Finding the pressure at which Al6GaN7 (R3m) reaches a set minimum direct gap

Calculations with r2SCAN in VASP 6.6.1 determine at which pressure the minimum direct gap of Al6GaN7 (R3m) reaches 4.161 eV, to within 0.030 eV. The crystal structures were relaxed beforehand with PBEsol. No setting other than 0, 5, 10 and 20 GPa can be run.

At 0 GPa, the first run yields 3.824 eV.

Since the first run sat at the edge of the available settings and fell short of the target, the search can move in one direction only. 10 GPa comes next and yields 4.157 eV.

That result meets the target of 4.161 eV within the tolerance. The search stops after two runs.